This entry looks for the share of I replaced by Br at which Na2ReI6 (single layer) has a formation energy of -0.674 eV/atom, within 0.010 eV/atom. The runs use PBEsol in CP2K 2026.2. Calculations can be run at 0, 33.3, 50, 83.3 and 100 % and at no other settings.

The first run, at 50 %, gives -0.822 eV/atom. The value is below the target. A second run at 100 % is needed to find the direction. It gives -0.971 eV/atom. A linear estimate from the last two runs puts the target near 0 %. The run is made at 0 %, the closest available setting. The result is -0.679 eV/atom. This is within tolerance. The search ends at 0 %, with -0.679 eV/atom, after three runs.

Each run from the text above appears in the following table. Rows follow the order of the runs.

```
share replaced (%)	formation energy (eV/atom)
50	-0.822
100	-0.971
0	-0.679
```